# CaCdBr4 (single layer): setting the mean nearest-neighbour distance by means of share of Ca replaced by Sr

Calculations with MACE-MPA-0 in MACE are carried out at several settings of share of Ca replaced by Sr in order to determine where the mean nearest-neighbour distance of CaCdBr4 (single layer) reaches 2.8969 Å, within 0.0020 Å. The set of admissible settings is restricted to 0, 25, 50, 75 and 100 %.

Starting at 25 %, the value obtained is 2.8738 Å. This is too low. Since a single run does not show in which direction to move, a second run is made at 0 %, giving 2.8683 Å.

The last step went in the wrong direction, so the next run is made on the other side, at 75 %. It gives 2.8917 Å. From the last two points, a linear estimate puts the target at roughly 92 %. Using 100 %, the nearest available setting, the calculation gives 2.9035 Å. Since 75 % and 100 % are neighbours and their results fall on either side of 2.8969 Å without meeting the tolerance, no further setting remains to be tried. Of the two, 75 % comes closest, with 2.8917 Å. Interpolating linearly gives an estimate of about 86 %.